## Zn3AlInO6 (R3m): setting the change in volume per atom by varying the pressure

A change in volume per atom of -2.461 %, within 0.300 %, is targeted for Zn3AlInO6 (R3m) by varying the pressure. All runs were made in UPET 0.3.1 with PET-OMat-S. The available settings are limited to 2.5, 5, 7.5 and 10 GPa.

Starting at 2.5 GPa, the result is -1.746 %.

The first run was made at an extreme of the available settings, and its result was too high. Only settings on one side therefore remain, so 5 GPa was tried next. This gave -3.425 %.

Between the adjacent settings 2.5 GPa and 5 GPa, the result passes through the target of -2.461 %, but both values miss it by more than the tolerance. The best available setting is therefore 2.5 GPa, with -1.746 %. A linear estimate puts the crossing at about 3.6 GPa.